## Screening crystals of two elements for a specified Debye temperature

Which of these 10 crystals of two elements reaches a Debye temperature of 494.29 K, within 20.00 K? Candidates are calculated singly with r2SCAN+SOC in the unnamed plane-wave code. The table below lists the mean atomic mass of each candidate, known in advance.

| candidate | mean atomic mass (u) |
|---|---|
| LuIn3 (Cu3Au type) | 129.9 |
| LaPd3 (Cu3Au type) | 114.5 |
| TaIr3 (Cu3Au type) | 189.4 |
| Si4Sn (C2/m) | 46.2 |
| NbZn2 (cubic Laves) | 74.6 |
| TcO3 (ReO3 type) | 36.2 |
| ReO3 (ReO3 type) | 58.6 |
| HfN (rock salt) | 96.2 |
| Al2Mo (P6/mmm) | 50.0 |
| SnTe (rock salt) | 123.2 |

Use the trend found earlier for crystals of two elements: a higher mean atomic mass mostly means a lower Debye temperature. Calculating LaPd3 first yields a Debye temperature of 272.69 K. Since the value is too low, Al2Mo follows, its mean atomic mass being lower at 50.0 u. It yields 504.00 K. Its value matches 494.29 K within the tolerance, so this is the crystal looked for.